Aim: the thickness of a film with (11-20) faces that brings the surface energy of TiSiC2 (P3m1) to 2.090 J/m², within 0.006 J/m². Method: PBEsol in VASP. The set of settings I can compute is fixed to 4.9, 6.5, 8.1 and 9.7 Å, and no other setting can be checked.

I start at 4.9 Å. The result is 2.233 J/m². 8.1 Å is my second choice: the first run sat at one end of the available settings and returned a value that was too high, so the remaining options all lie on one side. The run with 8.1 Å gives 2.076 J/m². With the target between the values at 4.9 Å and 8.1 Å, the next run is at 6.5 Å. It yields 2.090 J/m². That meets the target of 2.090 J/m² within the tolerance, and the search ends after three runs.